This entry records a search among 10 crystals of space group Pa-3 for a bulk modulus of 118.3 GPa, within 3.0 GPa. I run r2SCAN in VASP 6.6.1 for one candidate at a time. I list the formation energy of each candidate here, as known from earlier calculations.

```
candidate,formation energy (eV/atom)
PdAs2,-0.364
PtSb2,-0.541
PtAs2,-0.607
PdTe2,-0.295
NiP2,-0.418
InAs,-0.271
IrO2,-0.860
PdP2,-0.445
AlAs,-0.454
PdSe2,-0.288
```

In earlier results for crystals of space group Pa-3, the formation energy and the bulk modulus mostly move in opposite directions, with a higher formation energy usually meaning a lower bulk modulus. This guides my choice.

The first run, on AlAs, gives 73.7 GPa. Too low, so I move to a lower formation energy and pick PtAs2 (-0.607 eV/atom). The result is 153.7 GPa. Going by a straight line through the last two results, the target lies near a formation energy of -0.539 eV/atom. The closest remaining candidate is PtSb2, at -0.541 eV/atom, which gives 118.5 GPa. That matches the target of 118.3 GPa, so the search ends here after three runs.